I tried to determine the strain along [001] under uniaxial stress at which SnPb2S3 (I4/mmm) reaches a uniaxial stress of 0.96 GPa, allowing a deviation of 0.20 GPa. All runs were done with PBE in ABINIT 10.8.3. Only -1.5, -0.75, +0.75 and +1.5 % could be used as settings in my runs.

For a starting point I chose -0.75 %. This gave -0.96 GPa. The value so far was too low. Since more stretching needs more tensile stress, I moved to +0.75 %, which gave 0.87 GPa. That is close enough to the target of 0.96 GPa, and the search ended after two runs.